### Choice of biaxial strain in the (0001) plane to reach a specified static permittivity for LiAlO2 (R-3m)

The aim is to find the biaxial strain in the (0001) plane at which the static permittivity of LiAlO2 (R-3m) reaches 12.47, to within 0.20. This is answered with PBEsol calculations in Quantum ESPRESSO 7.5. Calculations can be run only at the following settings: -2.4, -1.2, 0, +1.2 and +2.4 %.

The search begins at 0 %, where the value is 11.65.

Since the result falls short of the target and one run alone cannot indicate the direction, a second run at +1.2 % is made. This gives 12.49. This falls within tolerance, so the search is complete after two runs.